**Finding the pressure that gives LiTaO3 (R-3c) a desired mean nearest-neighbour distance**

At which pressure does the mean nearest-neighbour distance of LiTaO3 (R-3c) come to 1.873 Å, within 0.005 Å? We settle this by calculations with PBEsol in VASP. Calculations are available only at the following settings: 0, 4, 8, 12 and 16 GPa.

A first calculation at 0 GPa yields 1.974 Å. The value so far is too high. Since pressure usually brings the atoms closer together, the next setting to try is 8 GPa, which gives 1.914 Å. Following a straight line through the previous two results leads to about 13.5 GPa, so the next run is at 12 GPa. It gives 1.891 Å. From a linear estimate based on the last two runs, the target should be reached near 15.1 GPa. The closest setting we can use is 16 GPa, and it yields 1.870 Å. Since this agrees with 1.873 Å within the tolerance, the search is complete after four runs.

To summarise the procedure, the runs are set out below in the order in which they were carried out.

```
pressure (GPa)  mean nearest-neighbour distance (Å)
0                                             1.974
8                                             1.914
12                                            1.891
16                                            1.870
```